The question is at which pressure the Fermi velocity of Ge2SnAs (Pmm2) comes to 9.73 ×10⁵ m/s to within 0.01 ×10⁵ m/s. It is answered by calculations with PBEsol in GPAW. The protocol allows calculations at 0, 2, 4 and 8 GPa and at no intermediate or further settings.

Starting at 2 GPa, the calculation yields 9.67 ×10⁵ m/s. Below target, direction unknown. Second run at 0 GPa: 9.61 ×10⁵ m/s. Estimate (straight line through the last two runs): about 4.0 GPa. Next run at 4 GPa, nearest available. Result: 9.73 ×10⁵ m/s. That lies within the tolerance, and no further runs are needed.